The aim is to find the strain along [001] under uniaxial stress at which the density of KSi2BO6 (P2_12_12_1) comes to 2.72 g/cm³, within 0.01 g/cm³. Calculations with r2SCAN in the unnamed plane-wave code are used for this. The available settings are limited to -3, -1.5, 0, +1.5 and +3 %, and no runs can be made at other values.

A first run is made at 0 %. It gives 2.74 g/cm³. The value obtained is too high. Physically, stretching a crystal usually lowers its density. The search accordingly proceeds to +3 %, with a result of 2.69 g/cm³. By a linear estimate from the last two runs, the target lies near +1.2 %. The closest available setting, +1.5 %, gives 2.72 g/cm³. This is within the tolerance, and the search ends here.